## On the choice of share of Mg replaced by Sr for a specified lattice parameter a in MgSe (rock salt)

Calculations with rev-vdW-DF2, carried out in CP2K, are used to find the share of Mg replaced by Sr at which MgSe (rock salt) has a lattice parameter a of 5.99 Å, to within 0.04 Å. At settings other than 0, 25, 50, 75 and 100 %, no runs could be done.

At 25 %, the first calculation yields 5.80 Å. The value lies below the target. To establish the direction of change, a further run is made at 0 %, which yields 5.55 Å. By a linear estimate based on the last two runs, the target lies at about 44 %. The next run is therefore at 50 %, with the result 6.00 Å. The deviation from the target is now within the tolerance, and the search is concluded.